Setting the volume per atom of W2MoSi6 (C222) through the biaxial strain in the (010) plane

The task is set for W2MoSi6 (C222). At which biaxial strain in the (010) plane does its volume per atom come to 13.092 Å³, within 0.030 Å³? Calculations with PBEsol in VASP are used to answer this. No settings other than -3, -2, -1 and 0 % can be used for the runs.

The first run is made at 0 %. It gives 13.297 Å³. -2 % is chosen next. The reason is that the current value is too high and stretching a crystal usually gives it more volume. The run at -2 % gives 12.918 Å³. The target is placed at about -1.1 % by a straight line through the last two runs. The run at -1 %, the nearest setting, gives 13.103 Å³. The result is close enough to 13.092 Å³, and the search is complete.